# Target ionisation energy of Sb2S3 (single layer): scan in biaxial strain in its plane

For Sb2S3 (single layer), the biaxial strain in its plane is varied until the ionisation energy is within 0.004 eV of 5.406 eV. All runs use PBEsol in GPAW 26.7.0. Calculations are available only at 0, +0.75, +1.5 and +2.25 %.

A first calculation at 0 % gives 5.377 eV.

Result of the first run, at an extreme setting: too low. Settings on one side are therefore excluded, and +0.75 % is run next. It gives 5.404 eV.

This value meets the target within the tolerance, and the search is finished after two runs.